This entry identifies which of 17 crystals that contain aluminium has a degree of spin polarisation near the Fermi level of 99 %, within 3 %. It calculates the degree of spin polarisation near the Fermi level for one candidate at a time with PBE in Quantum ESPRESSO 7.5.

Each candidate already has a calculated volume per atom from earlier work, listed here:

```
candidate              volume per atom (Å³)
TiAlCoPt (Pmmm)                        14.1
AlCoNi (half-Heusler)                  13.8
Al2Co2Pt (I4/mmm)                      12.8
Mn2Al4NiHg (Pmmm)                      14.4
Ti2AlCo (R3m)                          15.1
AlCoNiPt (P4mm)                        12.6
AlCoCu (P3m1)                          12.4
Mn3Al3Ir2 (P-6m2)                      15.3
Mn3Al3Rh2 (P-6m2)                      15.3
TiAlAs2 (P-4m2)                        24.3
AlCo (WC type)                         12.3
LaTiAl2O6 (P4/mmm)                     10.3
AlFe3B (Pm-3m)                         11.1
AlInCuO4 (R3m)                         11.5
Al4CoCu2Rh (P4/mmm)                    12.9
MnAl3Ni4 (Im-3m)                       12.1
La2AlCoO6 (P4/mmm)                     11.2
```

For crystals that contain aluminium, earlier results link a larger volume per atom to a lower degree of spin polarisation near the Fermi level in most cases. The choice of the next candidate follows this trend.

Ti2AlCo comes first and gives 12 %. The result falls short of the target. The search moves to a smaller volume per atom and takes LaTiAl2O6 (10.3 Å³), which gives 100 %. The search ends here, after two runs, with this crystal as the answer.